The runs below search 12 crystals of space group Cm for one with a band gap of 1.17 eV, within 0.08 eV. Candidates are taken in turn, and each is calculated with PBEsol in Quantum ESPRESSO.

The known mean atomic masses of the candidates are given in the table that follows.

| candidate | mean atomic mass (u) |
|---|---|
| Li7AgO4 | 18.4 |
| Zn3CdHg4Te8 | 133.2 |
| NiPtRu2 | 114.0 |
| TaNb3As4P4 | 73.6 |
| AlGa5In2N8 | 44.8 |
| AlIn3SbAsP2 | 78.8 |
| YAl4Ga3N8 | 32.4 |
| InBiO3 | 74.4 |
| Ge3Sn | 84.1 |
| Al2Ga2SbAsP2 | 56.5 |
| Ge3PbTe4 | 116.9 |
| ZnCd7S8 | 69.3 |

The choice of candidates followed a trend seen in earlier results for crystals of space group Cm, where a higher mean atomic mass mostly comes with a smaller band gap.

The search begins with ZnCd7S8, and the calculation gives 1.06 eV. Since the value lies below the target, the search moves to a lower mean atomic mass and takes Al2Ga2SbAsP2 (56.5 u), which yields 0.50 eV. The result for Al2Ga2SbAsP2 moved away from the target, against the rule of thumb, which shows that the mean atomic mass is not all that matters. The search continues from here. Since the value lies below the target, the search moves to a lower mean atomic mass and takes YAl4Ga3N8 (32.4 u), which yields 2.30 eV. The last two results, joined by a straight line, point to a mean atomic mass of about 47.5 u. Since AlGa5In2N8 comes nearest among those left, with 44.8 u, it is calculated next and gives 1.14 eV. With this the search ended, since this crystal meets the target of 1.17 eV, after four runs in total.